Question: which of 10 films that contain lithium has an ionisation energy of 8.12 eV, within 0.20 eV? The ionisation energy is calculated with r2SCAN in the unnamed plane-wave code, one candidate at a time. Table: mean nearest-neighbour distance of the candidates, from earlier calculations.

```
candidate	crystal structure	film	mean nearest-neighbour distance (Å)
Li2SnF6(10-10)	P-31m	8.7 Å	1.9412
LiCuS(101)	P4_2/mmc	12.7 Å	2.3261
Li9Bi2Sb(001)	Immm	21.0 Å	2.7988
LiAlO2(11-20)	R-3m	5.6 Å	1.8368
Li2O(010)	Pnma	6.2 Å	1.8555
LiLaTiO4(100)	P4/nmm	9.4 Å	2.0165
Li2MgZrO4(100)	I-4m2	4.2 Å	2.0457
Li2SnN2(11-20)	P-3m1	4.9 Å	2.0677
LiCoF4(010)	P2_1/c	4.8 Å	1.8242
Li5Zn7In2P7(110)	–	14 Å, In at the surface	2.4805
```

Earlier results for films that contain lithium show that those with a larger mean nearest-neighbour distance mostly have a lower ionisation energy. This guides the choice of candidates.

1. Run 1: Li2SnN2(11-20), ionisation energy 4.42 eV.
2. The result is too low. LiCoF4(010), with a smaller mean nearest-neighbour distance of 1.8242 Å, follows and gives 8.26 eV.

This is within the tolerance of the target, so this crystal is the one sought.